## Selection from crystals that contain nickel by maximum zone-centre phonon frequency without LO shift

To identify which of 12 crystals that contain nickel has a maximum zone-centre phonon frequency without LO shift of 272.7 cm⁻¹, within 5.0 cm⁻¹, candidates are calculated singly with SevenNet-0 in SevenNet. Values of volume per atom for all candidates are available from previous calculations:

| candidate | volume per atom (Å³) |
|---|---|
| Ni3PtTe3Se (P3m1) | 18.713 |
| NiAu2Sn3 (R-3c) | 21.667 |
| ScNiGe (P-62m) | 15.611 |
| Co2Ni3Pd3Ge8 (Pm) | 14.562 |
| InNiAu (P3m1) | 16.722 |
| CoNi8 (I4/mmm) | 10.834 |
| MnFe2CoNi4 (Pmmm) | 11.305 |
| MnNi2Pd (I4/mmm) | 12.852 |
| VNiSiGe (Pm) | 13.904 |
| MnFeNiPt (P2/m) | 12.092 |
| NiPt2Ru (P4/mmm) | 14.012 |
| Fe6Co2Ni3Pt (Pm) | 11.765 |

The choice of candidates follows a trend seen in earlier results for crystals that contain nickel, where a larger volume per atom mostly goes with a lower maximum zone-centre phonon frequency without LO shift.

The first candidate is NiPt2Ru, with a calculated maximum zone-centre phonon frequency without LO shift of 191.2 cm⁻¹.

Since the value falls short of the target, a crystal with a smaller volume per atom is chosen next. This is CoNi8, at 10.834 Å³, which gives 284.2 cm⁻¹.

Linear estimation from the last two results places the target near a volume per atom of 11.227 Å³. The closest remaining candidate is MnFe2CoNi4, at 11.305 Å³, which gives 274.2 cm⁻¹.

This lies inside the tolerance, which identifies this crystal as the one sought.